To establish the pressure that gives MgCd2SnO4 (P4mm) a volume per atom of 13.43 Å³ (tolerance 0.10 Å³), a series of PET-MAD-S 1.6 calculations was performed with UPET. Runs are available at 0, 2.5, 5, 7.5 and 10 GPa and at no other settings.

The first calculation, at 10 GPa, gave 12.65 Å³. It is known that pressure lowers the volume per atom. With the current value too low, the search moved to 7.5 GPa, where the result was 13.01 Å³. From a linear estimate through the last two runs, the target should be reached at roughly 4.6 GPa. At 5 GPa, the closest accessible setting, the value was 13.45 Å³. The result is within the tolerance, and no further runs were needed. In total the search took three runs.